**Search over biaxial strain in the (001) plane for a target volume per atom in Cu3Au (Cu3Au type)**

The aim here is to find the biaxial strain in the (001) plane at which Cu3Au (Cu3Au type) has a volume per atom of 12.74 Å³, within 0.01 Å³. The volume per atom was calculated with AM05 in SIESTA 5.4.2. Runs could be performed only at 0, +1.2, +2.4 and +3.6 %.

Starting at +2.4 %, we obtain 12.88 Å³. Our value is too high. We know that stretching a crystal usually gives it more volume, so the next setting to try is 0 %, and it yields 12.74 Å³. The result falls within the tolerance, which completes the search after two runs.